Which shear strain between [1-100] and [0001] gives the mean nearest-neighbour distance we want for Cu3Ag2 (R-3m)

We want the shear strain between [1-100] and [0001] at which Cu3Ag2 (R-3m) has a mean nearest-neighbour distance of 2.576 Å, to within 0.001 Å. To find it we run r2SCAN in VASP 6.6.1 at several settings. The setup allows runs at 0, +1.12, +2.25 and +3.38 % and at nothing in between.

At 0 % the result is 2.581 Å.

The first run sat at one end of the available range and came out too high, so only settings on one side remain. The next run uses +2.25 % and gives 2.571 Å.

A linear estimate from the last two runs points to about +1.1 %. We run at the closest available setting, +1.12 %, and get 2.576 Å.

The result lies within the tolerance, and we stop the search at this point.

For reference, here are all the runs from this entry, in the order they were done.

\begin{tabular}{lr}
\hline
strain (\%) & mean nearest-neighbour distance (Å) \\
\hline
0 & 2.581 \\
2.25 & 2.571 \\
1.12 & 2.576 \\
\hline
\end{tabular}